We want to find the pressure at which BaZrAl2O6 (R32) has a density of 5.94 g/cm³, to within 0.01 g/cm³. The calculations use PBEsol in GPAW. Only the settings 0, 1.5, 3 and 4.5 GPa can actually be computed here.

At 0 GPa, the first result is 5.80 g/cm³. We are too low at the moment. Recall that pressure raises the density. Following that, we try 3 GPa next, which gives 5.89 g/cm³. A straight line through the last two runs reaches the target at about 4.7 GPa. The nearest available setting is 4.5 GPa, and it gives 5.94 g/cm³. This lands close enough to 5.94 g/cm³, and we stop.

All runs so far, listed in the order they were done:

```
pressure (GPa)	density (g/cm³)
0	5.80
3	5.89
4.5	5.94
```